Using PBEsol in GPAW 26.7.0, we search for the share of Te replaced by Se at which the lattice parameter c of Li2AlGaTe4 (Pc) lies within 0.030 Å of 6.882 Å. We are restricted to the settings 0, 37.5, 50, 75 and 100 %, and no other runs can be performed.

Starting at 100 %, we find 6.791 Å. The first run sat at the very edge of the available settings, and its value came out too low. That leaves only one direction in which to move, so the next run uses 50 %. The result is 7.067 Å. A straight line through the last two runs reaches the target at about 84 %. The nearest available setting is 75 %, and it gives 6.867 Å. Since this is close enough to the target of 6.882 Å, no further runs are needed.